### Search over strain along [0001] under uniaxial stress for a target maximum zone-centre phonon frequency without LO shift of Si3C (P3m1)

Wanted is the strain along [0001] under uniaxial stress at which the maximum zone-centre phonon frequency without LO shift of Si3C (P3m1) comes to 690 cm⁻¹, give or take 1 cm⁻¹. The answer comes from calculations with PBE in VASP. Results can be obtained at -0.5, 0, +0.5 and +1 % only.

The search begins at 0 %, which gives 697 cm⁻¹.

This is above the target. To learn which way to go, a second run is made at +0.5 %. It gives 690 cm⁻¹. This meets the target of 690 cm⁻¹. The search took two runs.